The task was to determine the biaxial strain in the (0001) plane that brings the volume per atom of CoRh (WC type) to 12.52 Å³ within 0.04 Å³. I used PBE in Quantum ESPRESSO for this. Please keep in mind that the runs are restricted to -2, -1, 0, +1 and +2 %.

The first run, at 0 %, gave 12.86 Å³. It is known that stretching a crystal usually gives it more volume. As the value was too high, the next run used -1 %, and the result was 12.69 Å³. Drawing a straight line through the last two results, one arrives at about -2.0 %. The closest setting available is -2 %, and it gave 12.50 Å³. As this is within the tolerance, no further runs were needed. The search took three runs in total.